# Finding the biaxial strain in the (001) plane that gives GaAs (zinc blende) a chosen in-plane stress

To find the biaxial strain in the (001) plane at which GaAs (zinc blende) has an in-plane stress of -1.8 GPa within 0.2 GPa, runs at several settings are calculated with PBE in Quantum ESPRESSO. Calculations are available only at -1.5, -0.75, +0.75 and +1.5 %.

The search begins at +1.5 %, which gives 1.4 GPa. So far the value is too high. It is known that more stretching needs more tensile stress, and this points to +0.75 % as the next setting. The calculation there gives 0.8 GPa. The value came closer but not close enough, so the search continues further, at -0.75 %. It gives -0.8 GPa. On a straight line through the last two runs, the target falls at roughly -1.69 %. The next run is therefore at -1.5 %, which gives -1.7 GPa. The target is reached within the tolerance, and the search finishes here.